Finding the share of Se replaced by S that gives InSe (single layer) a chosen lattice parameter b

Our aim is a lattice parameter b of 6.83 Å for InSe (single layer), within 0.01 Å, by choosing the share of Se replaced by S. We find the right setting through PBEsol calculations done with GPAW 26.7.0. We are restricted here to a fixed set of settings, namely 0, 25, 50, 75 and 100 %.

We start with 75 % and obtain 6.70 Å. The value is below the target. With only one run we cannot yet tell the direction, so we try 25 % next, which gives 6.83 Å. The result is within the tolerance of the target value, so no further runs are needed. In total the search took two runs.